Finding the biaxial strain in the (0001) plane at which CaCd2P2 (P-3m1) reaches a wanted minimum direct gap

We look for the biaxial strain in the (0001) plane at which CaCd2P2 (P-3m1) has a minimum direct gap of 2.19 eV (to within 0.02 eV), using PBE0@PBE in GPAW 26.7.0. Structural relaxation was done separately, with PBEsol. Runs can be performed at -1.2, 0, +1.2 and +2.4 %, but not at any intermediate setting.

We start at 0 %, which gives 2.34 eV. Too high so far. To see which way to move, we add a run at +1.2 %, giving 2.20 eV. That result meets the target of 2.19 eV within the tolerance, and we stop after two runs.